Which pressure brings the volume per atom of InBPN (P3m1) to 12.891 Å³? We accept results within 0.050 Å³. Each run is done with CP2K at the PBE+D3 level. Runs can be done at 0, 4, 8 and 12 GPa and nowhere else. Any answer has to come from one of these settings.

The first run, at 0 GPa, gives 13.981 Å³. The search stands at a value that is too high. It is known that pressure lowers the volume per atom. Following that, the next setting is 8 GPa. It gives 13.226 Å³. Drawing a straight line through the last two results gives about 11.5 GPa. The next run is at 12 GPa, the nearest option. The result is 12.917 Å³. This matches 12.891 Å³ within the tolerance. No further runs are needed.